# Steering the volume per atom of NiSb (NiAs type) with the strain along [0001] under uniaxial stress

At what strain along [0001] under uniaxial stress does the volume per atom of NiSb (NiAs type) reach 16.940 Å³, within 0.020 Å³? Calculations with PBEsol in the unnamed code answer the question. The calculations could be run only at -3, -1.5, 0, +1.5 and +3 %.

At -3 %, the first calculation yields 16.643 Å³.
The value stands too low at this point. Because stretching a crystal usually gives it more volume, the right move is clear. The search goes to -1.5 %. There it finds 16.739 Å³.
A linear estimate from the last two runs puts the target near +1.6 %. We run at +1.5 %, the nearest setting. The result is 16.936 Å³.
This result is close enough to the target of 16.940 Å³. The search is over after three runs.